Among 9 crystals of space group P4mm that contain ruthenium, find one with a shear modulus of 56 GPa to within 3 GPa. Each candidate needs its own PET-MAD-S 1.6 calculation in UPET.

Below is the mean nearest-neighbour distance for each candidate. These values come from earlier calculations.

| candidate | mean nearest-neighbour distance (Å) |
|---|---|
| Ta2NbRu4W | 2.7075 |
| TiAlRhRu | 2.6090 |
| TiTaAlRu | 2.6929 |
| NbCuPtRu | 2.6363 |
| PtRhRu2 | 2.6581 |
| MgZrInRu | 2.8244 |
| NbAlPtRu | 2.6232 |
| ZnIrRuSn | 2.6599 |
| TiAlIrRu | 2.6102 |

Earlier work on crystals of space group P4mm that contain ruthenium helps here. In those crystals, the shear modulus mostly falls as the mean nearest-neighbour distance rises. So we pick candidates accordingly.

1. First up is TiAlRhRu, with a result of 103 GPa.
2. Too high. The next candidate should have a larger mean nearest-neighbour distance. We take Ta2NbRu4W (2.7075 Å), which gives 47 GPa.
3. The last two results, joined by a straight line, point to a mean nearest-neighbour distance of roughly 2.6917 Å. Next: TiTaAlRu (2.6929 Å), result 60 GPa.

The search ends here without a match. The results so far and the rule behind the search suggest that the wanted crystal should have a mean nearest-neighbour distance between 2.6929 Å and 2.7075 Å. None of the untried candidates falls in that range. The closest result was that of TiTaAlRu, at 60 GPa.